The lattice parameter b of MgZn3Cd2O6 (Cm) should come to 3.2643 Å, within 0.0050 Å. Calculations in VASP with r2SCAN show at which pressure this happens. Runs are possible only at 0, 5, 10 and 15 GPa.

We start at 15 GPa and get 3.2363 Å. The current result is too low. It is known that pressure usually shortens the lattice parameters. This points to 5 GPa, which gives 3.2975 Å.

The linear estimate from the last two runs is about 10.4 GPa. We run at 10 GPa, the closest available setting, and get 3.2612 Å. That is within the tolerance. The search ends after three runs.